I searched for the strain along [100] under uniaxial stress that gave MoB (I4_1/amd) a mean nearest-neighbour distance of 2.089 Å within 0.001 Å, calculating each setting with PBEsol in VASP 6.6.1. Only the settings 0, +1, +2 and +3 % were available for runs, so I could not check anything in between.

Starting at +2 %, I got 2.094 Å. The result so far was too high, and stretching a crystal usually moves its atoms apart. That pointed to +1 % as the next setting, which gave 2.089 Å. Since that was close enough to 2.089 Å, no further runs were needed.